To find the shear strain between [001] and [110] at which Mg2SiO4 (spinel) has a minimum optical phonon frequency of 225.9 cm⁻¹ (within 0.6 cm⁻¹), I did a series of rigid-ion Morse runs with LAMMPS. The set-up only allows runs at 0, +1.8, +3.6 and +5.4 %, so I can't check any intermediate values.

A first calculation at +1.8 % came out at 224.7 cm⁻¹. This falls short of the target. With only one point it is unclear in which direction to move, so the next run was at +5.4 %, which gave 214.8 cm⁻¹. The result got worse rather than better, so I tried the opposite direction with a run at 0 %, which gave 226.2 cm⁻¹. That falls within the tolerance, so no further runs were needed. Exactly 225.9 cm⁻¹ would, by interpolation between the runs, correspond to about +0.36 %.

For reference, here are all the runs described above, in the order I did them.

| strain (%) | min. optical phonon at Γ (cm⁻¹) |
|---|---|
| 1.8 | 224.7 |
| 5.4 | 214.8 |
| 0 | 226.2 |